This report tracks a search: we vary the share of Y replaced by Hf for Y (hcp) until its volume per atom reaches 22.40 Å³ within 0.30 Å³, calculating with PBEsol in VASP 6.6.1. At present the workflow accepts just the settings 0, 25, 50, 75 and 100 %.

The first result is 21.53 Å³, at 100 %. At the outermost setting the first run gives a value that is too low. The remaining candidates all lie on one side, and the next run, with 75 %, gives 23.19 Å³. Neither 75 % nor 100 % reaches the tolerance, although 22.40 Å³ lies between their results. The search therefore stops with 75 % as the nearest setting, giving 23.19 Å³, and estimates by a straight line that the target falls at about 87 %.